### Matching a maximum zone-centre phonon frequency without LO shift specification within crystals of space group P4/mmm that contain nitrogen

Target: a maximum zone-centre phonon frequency without LO shift of 620.3 cm⁻¹, within 4.0 cm⁻¹, among 8 crystals of space group P4/mmm that contain nitrogen. Each candidate is calculated in turn with PBEsol in SIESTA.

From earlier calculations, the mean nearest-neighbour distance of each candidate is:

| candidate | mean nearest-neighbour distance (Å) |
|---|---|
| Zr2CN | 2.31 |
| YInN2 | 2.39 |
| Ti2CN | 2.13 |
| BaNa2IN | 2.71 |
| YGaN2 | 2.32 |
| AgHg2N | 2.24 |
| Hf2CN | 2.28 |
| ZrMoN2 | 2.22 |

Among crystals of space group P4/mmm that contain nitrogen, a larger mean nearest-neighbour distance has mostly gone with a lower maximum zone-centre phonon frequency without LO shift in earlier results, and the search uses this as a guide.

A first calculation for Zr2CN returns 524.7 cm⁻¹. Next, Ti2CN, picked for its smaller mean nearest-neighbour distance of 2.13 Å because the last value was too low. It returns 619.0 cm⁻¹. Since this crystal fits, the search stops after two runs.